### Si (diamond): determination of the pressure that yields a target longitudinal speed of sound

This section describes a search for the pressure that brings the longitudinal speed of sound of Si (diamond) to 8.751 km/s, with a tolerance of 0.007 km/s. All runs use PBEsol in Quantum ESPRESSO 7.5. The available settings are limited to 0, 0.5, 1 and 1.5 GPa, and no runs are possible at other values.

The first run is made at 0 GPa and gives 8.696 km/s. With the first run made at a limit of the range and its value too low, settings on only one side are left for consideration. 0.5 GPa is selected next. The result is 8.730 km/s. The last two runs are joined by a straight line, which meets the target at roughly 0.81 GPa. A run at 1 GPa, the nearest available setting, yields 8.763 km/s. The target of 8.751 km/s is bracketed by the results for 0.5 GPa and 1 GPa, two adjacent settings, and no further setting can be tried. Since neither result is within the tolerance, the search is ended without a match. The closest result, 8.763 km/s, belongs to 1 GPa. Interpolating linearly gives about 0.82 GPa for the target.

A complete record of the runs is given in the following table, ordered as they were performed.

```
pressure (GPa),longitudinal speed of sound (km/s)
0,8.696
0.5,8.730
1,8.763
```